Formation energy across crystals of space group Fd-3m: locating a match

Here 13 crystals of space group Fd-3m are searched for a formation energy of -0.530 eV/atom, within 0.100 eV/atom. PBE runs in GPAW 26.7.0 take them one after another. The volume per atom of every candidate is known from earlier calculations and listed below.

```
candidate  volume per atom (Å³)
Sr2Ta2O7                   14.1
MgAl                       19.5
GeSnTe2                    29.8
KRe2S6                     25.9
SnS2                       24.3
NaAg                       21.8
TaNbC2                     11.2
MnS2                       18.6
MnSe2                      21.7
CsW2N6                     17.2
TiVC2                       9.6
Y2Si2O7                    10.4
LiGa                       15.6
```

Among crystals of space group Fd-3m, those with a larger volume per atom mostly have a higher formation energy, according to earlier results. The choice follows that.

Starting with KRe2S6 gives -0.195 eV/atom.

Above target, so SnS2 is chosen for its smaller volume per atom of 24.3 Å³. It yields -0.389 eV/atom.

Joining the last two results by a straight line points to a volume per atom of roughly 23.1 Å³. NaAg lies nearest with 21.8 Å³ and yields -0.026 eV/atom.

Against the tendency, NaAg landed further from the target. Clearly volume per atom alone does not decide. To bring the value down, the next candidate has a smaller volume per atom: MnS2 (18.6 Å³). It returns -0.560 eV/atom.

That matches -0.530 eV/atom within the tolerance, so this is the crystal.